**Screening crystals of space group R-3m that contain cobalt by density of states near the Fermi level**

Find one of 8 crystals of space group R-3m that contain cobalt whose density of states near the Fermi level is 0.82 states/eV per atom, within 0.03 states/eV per atom. You compute the candidates one after another using PBE in VASP 6.6.1. We start from known values. The next table gives the mean nearest-neighbour distance of each candidate from earlier work.

| candidate | mean nearest-neighbour distance (Å) |
|---|---|
| Al2In2CoAu | 2.554 |
| Co3AgW2 | 2.539 |
| TiCo2RuSi4 | 2.389 |
| CoPtSe2 | 2.361 |
| TiAl4Co | 2.519 |
| CoNiSi4 | 2.311 |
| CoPtSi4 | 2.341 |
| CoPdSi4 | 2.338 |

The choice follows a trend from earlier results for crystals of space group R-3m that contain cobalt. Where the mean nearest-neighbour distance is larger, the density of states near the Fermi level is mostly higher as well.

The first candidate is Co3AgW2, and its density of states near the Fermi level comes out as 1.60 states/eV per atom. The value is too high. Next is TiCo2RuSi4, whose mean nearest-neighbour distance of 2.389 Å is smaller, and the result is 0.47 states/eV per atom. The result lies below the target. You move to a larger mean nearest-neighbour distance and pick TiAl4Co (2.519 Å), which yields 0.81 states/eV per atom. The value is close enough to 0.82 states/eV per atom, so this crystal is the answer.